Effective electron mass across crystals of space group P4/mmm that contain oxygen: looking for a match

Target: an effective electron mass of 0.265 mₑ, within 0.020 mₑ, among 10 crystals of space group P4/mmm that contain oxygen. Calculations are PBE in FLEUR MaX-R8.1, one candidate per run. The band gap for every candidate is known from previous runs. Here they are:

```
candidate,band gap (eV)
Ca2InAgO4,1.32
BaCaSn2O6,0.86
Ba2TiPbO6,0.59
BaCaTi2O6,1.81
LaLuAl2O6,3.22
Ba2InAgO4,1.22
HfTiPb2O6,1.70
TiSnPb2O6,1.87
BaCaHf2O6,3.65
ScAlBi2O6,0.82
```

Among crystals of space group P4/mmm that contain oxygen, a larger band gap has mostly gone with a larger effective electron mass in earlier results, so I let that guide the choice. Candidate 1 is BaCaSn2O6. Result: 0.170 mₑ. The result is below the target, so I picked Ca2InAgO4, with a larger band gap of 1.32 eV. Result: 0.340 mₑ. A straight line through the last two results puts the target at a band gap of about 1.12 eV. Among those left, Ba2InAgO4 comes nearest (1.22 eV), and it gives 0.264 mₑ. Close enough to 0.265 mₑ. This is the one.